Among 9 crystals of space group P4/mmm, a crystal with a shear modulus of 93.75 GPa, within 1.00 GPa, was sought. The shear modulus was calculated for one candidate at a time with PET-OMat-S in UPET.

The volume per atom of each candidate, taken from earlier calculations, is listed below.

```
candidate  volume per atom (Å³)
TaAl2Co                  14.476
Fe5Pd4Pt                 13.830
CdSnSeO2                 18.302
HgSnTeS                  27.679
MnFeNi6                  11.151
Mg4SiGe                  21.700
TiNb4Ru5                 15.789
Mn6AlAgC2                11.643
Nb2CuRu                  15.693
```

Earlier results for crystals of space group P4/mmm show that those with a larger volume per atom mostly have a lower shear modulus. This trend guided the choice of candidates. The calculation for Nb2CuRu, taken first, yields 55.87 GPa. This is below the target, so a crystal with a smaller volume per atom was chosen next: Mn6AlAgC2, whose volume per atom is 11.643 Å³. It gives 73.98 GPa. Since the value falls short of the target, MnFeNi6 was taken next because of its smaller volume per atom of 11.151 Å³. The result is 93.28 GPa. This crystal meets the criterion, and the search stops here.